## Screening crystals of space group P2/m for a crystal with a given shear modulus

The question here is which of 9 crystals of space group P2/m has a shear modulus of 22.0 GPa, within 3.0 GPa. The shear modulus is calculated with MACE-MPA-0 in MACE, one candidate at a time.

We begin from the volume per atom of each candidate, known from earlier calculations and shown in the table below.

```
candidate   volume per atom (Å³)
Nb5W                      17.849
TiNi2MoSi4                13.216
ZnNi2PdSb4                19.733
Ta3RhO8                   12.076
Co3NiTe4                  18.004
GeSn3O8                   11.833
CoAgAu2Sn4                21.925
TiNb2Re                   16.793
FeMo3N4                    9.569
```

Earlier results help here. Among crystals of space group P2/m, those whose volume per atom is larger mostly have a shear modulus that is lower, and this guides the choice. A first calculation for Ta3RhO8 yields a shear modulus of 48.1 GPa. The result is too high. Following the rule of thumb, we pick TiNi2MoSi4, which has a larger volume per atom of 13.216 Å³, and obtain 58.4 GPa. The result for TiNi2MoSi4 moved away from the target, against the rule of thumb, so the volume per atom is evidently not all that matters. Since the result is too high, we move to TiNb2Re, whose volume per atom of 16.793 Å³ is larger. Its result is 62.8 GPa. Here the rule of thumb fails: TiNb2Re lies further from the target, which shows that the volume per atom is not the only factor. Being above the target, this points to a larger volume per atom, so we try CoAgAu2Sn4 at 21.925 Å³. It yields 23.6 GPa. It matches the target of 22.0 GPa, and the search stops with this crystal.